## Worked exercise: finding the biaxial strain in the (001) plane that gives GaInN2 (P-4m2) a chosen maximum zone-centre phonon frequency without LO shift

We want the biaxial strain in the (001) plane at which GaInN2 (P-4m2) has a maximum zone-centre phonon frequency without LO shift of 619.09 cm⁻¹. A deviation of up to 0.90 cm⁻¹ is acceptable. The calculations use PBEsol in Quantum ESPRESSO 7.5. The allowed settings are -0.5, 0, +0.5 and +1 %, and no others.

Step 1: run at 0 %. The value is 613.63 cm⁻¹. This is too low. One run alone does not tell us which way to go, so we try +0.5 %. It gives 607.83 cm⁻¹. A straight line through the last two runs reaches the target at about -0.47 %. The nearest available setting is -0.5 %. It gives 619.43 cm⁻¹. That is close enough to 619.09 cm⁻¹. No further run is needed.